## Finding the biaxial strain in the (0001) plane that gives GaN (wurtzite) a desired minimum direct gap

The question addressed here is at which biaxial strain in the (0001) plane the minimum direct gap of GaN (wurtzite) reaches 2.800 eV, within 0.020 eV, and it is answered by HSE06@PBE calculations in GPAW. The calculations start from crystal structures that had already been relaxed with PBE. Calculations are available only at 0, +1, +2 and +3 %, so the answer can be given only in terms of these settings.

The first setting tried is 0 %, which gives 2.919 eV. With the first run at one end of the range producing a value that was too high, only settings lying on one side were left to examine. Of these, +1 % came next, and the result was 2.797 eV. Since this agrees with the target of 2.800 eV within the tolerance, no further runs are needed.